## InP (zinc blende): finding the right share of P replaced by Sb for a target lattice parameter a

Take InP (zinc blende). Which share of P replaced by Sb gives it a lattice parameter a of 6.39 Å, to within 0.03 Å? We'll find out by running PET-MAD-S 1.6 in UPET. Runs are possible at 0, 25, 50, 75 and 100 %. That's the full list.

At 100 %, the result is 6.54 Å. That's our starting point. Too high at the extreme setting. So we can drop that end and look only the other way. 50 % is next. The result is 6.22 Å. The straight line through the last two results reaches the target near 77 %. So next is 75 %, the closest we have. That gives 6.38 Å. That is inside the tolerance. We end the search after three runs.